Screening crystals of space group Cm for a chosen effective hole mass

To find the crystal among 14 crystals of space group Cm whose effective hole mass is 0.273 mₑ, within 0.010 mₑ, the candidates were calculated one by one with VASP at the r2SCAN+D4 level. Before these calculations, the structures of the crystals had been relaxed with a different method, r2SCAN+D3(BJ).

From earlier calculations, the band gap is available for every candidate, as shown in the following table.

| candidate | band gap (eV) |
|---|---|
| Bi5SbS9 | 0.923 |
| Ga6Se5S | 1.530 |
| BiSb3Te5Se | 0.322 |
| GaIn3Te2SeS | 0.792 |
| In6Se5S | 0.886 |
| Ga4Te2SeS | 0.887 |
| Al6Se5S | 1.551 |
| Ga2In2Te2SeS | 0.710 |
| Bi3SbTe6 | 0.581 |
| GaIn3Se3S | 0.950 |
| Ga3In3Te2Se4 | 0.904 |
| GaInSeS | 1.551 |
| Ga3InTe2SeS | 0.672 |
| Ga4Se3S | 1.556 |

Among crystals of space group Cm, previous results suggest that when the band gap is larger, the effective hole mass is mostly larger too, so this relation was used to select candidates.

1. The search begins with In6Se5S, for which the calculation gives 0.239 mₑ.
2. The value is below the target, so the search moves to a candidate with a larger band gap. This is GaIn3Se3S, whose band gap is 0.950 eV, and it gives 0.296 mₑ.
3. Since the result is too high, I chose a crystal with a smaller band gap next, namely Ga3In3Te2Se4 (0.904 eV), and it gives 0.273 mₑ.

This meets the target: Ga3In3Te2Se4 gives 0.273 mₑ, after three runs in total.